The strain along [0001] under uniaxial stress at which the density of Li2TaCo3O8 (R-3m) reaches 6.257 g/cm³, within 0.006 g/cm³, is sought here by calculations with PBEsol in VASP. The settings considered here are restricted to -2, -1, 0, +1 and +2 %.

At 0 %, a value of 6.225 g/cm³ is obtained.

It is known that stretching a crystal usually lowers its density. With the current value too low, the calculation was therefore repeated at −1 %, which yielded 6.256 g/cm³. This lies within the tolerance, and the search was concluded after two runs.